The target is a minimum direct gap of 1.092 eV for WMoSe2S2 (P-6m2), with a tolerance of 0.008 eV. The strain along [1-100] under uniaxial stress is varied, and each setting is calculated with r2SCAN+D3(BJ)-ATM in the unnamed plane-wave code. Only the values -0.75, 0, +0.75 and +1.5 % can be sampled in the calculations.

The first run, at 0 %, gives 1.149 eV. The value is too high. A second run, at -0.75 %, is needed to see which way to go. It gives 1.189 eV. A linear estimate from the last two runs puts the target near +1.07 %. The closest setting is +0.75 %. It gives 1.110 eV. The value moved toward the target but did not reach it. The next run goes further, to +1.5 %. It gives 1.070 eV. The search stops here with no result within the tolerance. The neighbouring settings +0.75 % and +1.5 % bracket the target of 1.092 eV. The closer one is +0.75 %, at 1.110 eV. A linear estimate between them puts the target at about +1.09 %.